**Which biaxial strain in the (110) plane brings MgScAg2 (Heusler) to the wanted volume per atom**

Here is how I looked for the biaxial strain in the (110) plane that brings the volume per atom of MgScAg2 (Heusler) to 18.1 Å³, within 0.1 Å³. All runs used PET-OMAD-S in UPET. Only -3.6, -2.4, -1.2 and 0 % are available as settings for these runs.

Starting at -2.4 %, the calculation gave 17.8 Å³. With the current value too low, and given that stretching a crystal usually gives it more volume, the sensible next step was -1.2 %. It produced 18.1 Å³. This lands close enough to the target of 18.1 Å³, and the search ended after two runs.